Task: find the biaxial strain in its plane at which the work function of ReWSe4 (single layer) reaches 5.159 eV, within 0.009 eV. Each run calculates the work function with LDA in GPAW 26.7.0. Geometries were relaxed with r2SCAN in a preceding step. The available settings are 0, +1.2, +2.4 and +3.6 %. Runs at other settings are not possible.

At 0 %, the first calculation gives 4.974 eV. Result of the first run, at the edge of the range: too low. The search therefore moves to the only side left and runs +2.4 %, obtaining 5.109 eV. The last two runs give a linear estimate of about +3.3 %, so the next run is at +3.6 %, the nearest available setting. It gives 5.158 eV. That is close enough to 5.159 eV, and no further runs are made.

All runs from the steps above are collected here in the order of execution.

```
strain (%)  work function (eV)
0                        4.974
2.4                      5.109
3.6                      5.158
```